Screening of crystals of space group I-42m that contain sulfur for a set maximum atomic spin moment

Among 8 crystals of space group I-42m that contain sulfur, a crystal with a maximum atomic spin moment of 2.1 μB, within 0.1 μB, is sought. Each maximum atomic spin moment comes from a PBE calculation in VASP 6.6.1, done one candidate after another.

For the candidates, earlier calculations provide the mean nearest-neighbour distance listed here.

| candidate | mean nearest-neighbour distance (Å) |
|---|---|
| NiCu2SnS4 | 2.2786 |
| MnCu2SnS4 | 2.3498 |
| NaMn2InS4 | 2.4509 |
| FeCu2SnS4 | 2.3264 |
| CrCu2SnS4 | 2.3124 |
| FeCu2GeS4 | 2.2982 |
| CoCu2SiS4 | 2.2197 |
| CoCu2SnS4 | 2.3034 |

In earlier results for crystals of space group I-42m that contain sulfur, crystals with a larger mean nearest-neighbour distance mostly show a larger maximum atomic spin moment, and the candidates are chosen accordingly. Starting with CrCu2SnS4, the maximum atomic spin moment comes out as 2.3 μB. Since the result is too high, CoCu2SnS4 is chosen for its smaller mean nearest-neighbour distance (2.3034 Å). It gives 2.1 μB. This is within the tolerance of the target, so this crystal is the one sought.